For SiC (zinc blende), we look for the biaxial strain in the plane normal to [001] that brings the shortest interatomic distance to 1.882 Å, allowing a tolerance of 0.004 Å. Each run is a calculation with PBE in the unnamed plane-wave code. We should keep in mind that runs can only be made at the following settings: -3.17, -0.54, 0, +1.04 and +3.07 %.

We begin at 0 % and obtain 1.896 Å. The value so far is too high. Since stretching a crystal usually moves its atoms apart, the next setting should lie on the side this indicates, and so we take −3.17 %, which gives 1.870 Å. If we draw a straight line through the last two points, it meets the target near −1.71 %. We take −0.54 %, the closest setting we have, and obtain 1.892 Å. Between the neighbouring settings −3.17 % and −0.54 % the result passes the target of 1.882 Å, yet neither run falls within the tolerance. The best we have is −0.54 %, which gives 1.892 Å. If we interpolate linearly, the target corresponds to about −1.74 %.